Finding the biaxial strain in the (111) plane at which the Fermi velocity of Au (fcc) is 13.973 ×10⁵ m/s, within 0.007 ×10⁵ m/s, took several LDA calculations in SIESTA 5.4.2, which I describe below. Runs are possible only at -1.5, -0.75, 0, +0.75 and +1.5 %, so that is the set of settings to choose from.

I started at 0 % and got 13.870 ×10⁵ m/s. The value was too low. A single run says nothing about the direction, so the second run went to −0.75 %, where the result was 13.907 ×10⁵ m/s. On a straight line through the previous two points the target falls at about −2.09 %. Taking the nearest setting, −1.5 %, gave 13.972 ×10⁵ m/s. Since this lies within the tolerance, the search was complete after three runs.